A search was made among 10 crystals that contain nitrogen for a band gap of 3.10 eV, within 0.10 eV, with each candidate calculated in turn using HSEsol in VASP. These calculations were performed on structures relaxed in advance with PBE.

The candidates are listed below together with their mean atomic mass, which was known in advance.

```
candidate  structure  mean atomic mass (u)
ScBN2           P3m1                 20.95
GaIn3N4         P3m1                 58.78
YGa2N3         P-3m1                 45.06
YSc2InN4       I-4m2                 43.71
Ge5SnN8           Pm                 42.42
Zr3Si3N8          Pm                 33.57
Hf3Si3N8          Pm                 52.27
Y2ScAsN4        Pmm2                 44.21
AlIn5P2N4         Cm                 59.92
Ti3Si3N8          Pm                 24.28
```

Earlier results for crystals that contain nitrogen showed that those with a higher mean atomic mass mostly had a smaller band gap, and this guided the choice of candidates.

For YGa2N3, the first candidate, the calculated band gap was 2.20 eV.

The value lay below the target, so the search moved to a lower mean atomic mass. For Zr3Si3N8, with 33.57 u, the calculation gave 3.04 eV.

This crystal satisfied the requirement of 3.10 eV, and the search closed after two runs.